# Screening crystals that contain aluminium for a target effective hole mass

This memo reports a search among 9 crystals that contain aluminium for one with an effective hole mass of 0.13 mₑ, to within 0.02 mₑ. Candidates are calculated one after another with PBEsol using VASP. For each candidate, the minimum direct gap is already known from earlier calculations:

```
candidate          minimum direct gap (eV)
AlB5As2P4 (Cm)                        1.33
Al2GaIn2P5 (C2)                       1.77
AlInS3 (R32)                          1.71
Al2AsP (F-43m)                        1.29
AlAuS2 (P6_3/mmc)                     1.67
AlIn5AsP5 (P3m1)                      0.46
Y2ScAlO6 (P-6m2)                      3.10
Al2Au2SeS3 (C2)                       1.86
Al3GaB2As6 (P31m)                     0.53
```

Guided by earlier results for crystals that contain aluminium, where a larger minimum direct gap mostly came with a larger effective hole mass, the search picks candidates accordingly.

A first calculation for Al2AsP returns 0.28 mₑ. With the result too high, the search moves to Al3GaB2As6, whose minimum direct gap is 0.53 eV, a smaller value. It yields 0.23 mₑ. The value is above target. A smaller minimum direct gap should help, so AlIn5AsP5 (minimum direct gap 0.46 eV) was run next and gives 0.14 mₑ. Target of 0.13 mₑ met. This crystal is the one the search was after.